We search for the pressure that brings the lattice parameter a of ZnHgTeS (R3m) to 4.2100 Å ± 0.0090 Å, using PBE in VASP 6.6.1. No settings other than 0, 2, 4, 6 and 8 GPa can be run.

At 0 GPa, the first calculation yields 4.3167 Å.

Because pressure usually shortens the lattice parameters, a value that is too high points to 2 GPa as the next setting. That run gives 4.2583 Å.

By a linear estimate, the target lies at about 3.7 GPa. The next run uses 4 GPa, the nearest available, and gives 4.2099 Å.

This meets the target within the tolerance, which ends the search.